Runs with PBE+D3 in CP2K 2026.2 are used to determine the biaxial strain in the (001) plane at which Cs4As3Cl3 (Cm) has a strain normal to the plane of −0.698 %, within 0.100 %. Results can only be obtained for -2, -1, +1 and +2 %.

The first run, at −2 %, gives 1.205 %. At this stage the result is too high. It is known that a crystal that is stretched in a plane usually gets thinner across it, so the search moved to +1 %, which gave −0.238 %.

A linear estimate from the last two runs puts the target at roughly +2.0 %. The closest setting available is +2 %, and it gives −0.753 %. This meets the target within the tolerance, so the search is complete after three runs.